Searching among crystals that contain bismuth for a target formation energy

The search covers 15 crystals that contain bismuth, of which one with a formation energy of -0.43 eV/atom, to within 0.10 eV/atom, is required. Each candidate is calculated individually with r2SCAN+rVV10 in the unnamed plane-wave code. Previous calculations supply the following values of the mean nearest-neighbour distance for the candidates.

```json
[
  {"candidate": "KTi2BiO6", "structure": "I-42m", "mean nearest-neighbour distance (Å)": 2.0745},
  {"candidate": "GeBiSb3Te7", "structure": "P3m1", "mean nearest-neighbour distance (Å)": 3.0172},
  {"candidate": "ScFe2BiO6", "structure": "R3", "mean nearest-neighbour distance (Å)": 2.0021},
  {"candidate": "Bi3Se4", "structure": "R-3m", "mean nearest-neighbour distance (Å)": 2.9049},
  {"candidate": "Sc2Bi2AsCl", "structure": "P3m1", "mean nearest-neighbour distance (Å)": 2.8762},
  {"candidate": "NiAuSn6Bi2", "structure": "C2", "mean nearest-neighbour distance (Å)": 2.7428},
  {"candidate": "LaGa2BiO6", "structure": "I-42m", "mean nearest-neighbour distance (Å)": 2.0618},
  {"candidate": "Y2Bi2NCl", "structure": "P3m1", "mean nearest-neighbour distance (Å)": 2.8269},
  {"candidate": "Ca2NbBiO6", "structure": "Amm2", "mean nearest-neighbour distance (Å)": 1.9973},
  {"candidate": "BiSb3Te2Se4", "structure": "Cm", "mean nearest-neighbour distance (Å)": 2.8888},
  {"candidate": "LaScFeBiO6", "structure": "R3", "mean nearest-neighbour distance (Å)": 2.0817},
  {"candidate": "Ga3BiTe2Se4", "structure": "Cm", "mean nearest-neighbour distance (Å)": 2.5217},
  {"candidate": "LaBiTe2O", "structure": "P4/nmm", "mean nearest-neighbour distance (Å)": 2.7296},
  {"candidate": "NiCu2Bi", "structure": "Heusler", "mean nearest-neighbour distance (Å)": 2.6833},
  {"candidate": "Sr2Ca2BiSbO", "structure": "I4mm", "mean nearest-neighbour distance (Å)": 2.7715}
]
```

The choice is guided by a trend in earlier results for crystals that contain bismuth: those with a larger mean nearest-neighbour distance mostly show a higher formation energy.

1. The search begins with NiCu2Bi, whose formation energy is calculated to be 0.37 eV/atom.
2. To lower the result, the search moves to a smaller mean nearest-neighbour distance, selecting Ga3BiTe2Se4 (2.5217 Å). The value obtained is -0.43 eV/atom.

This crystal is therefore the one sought, and the search ends.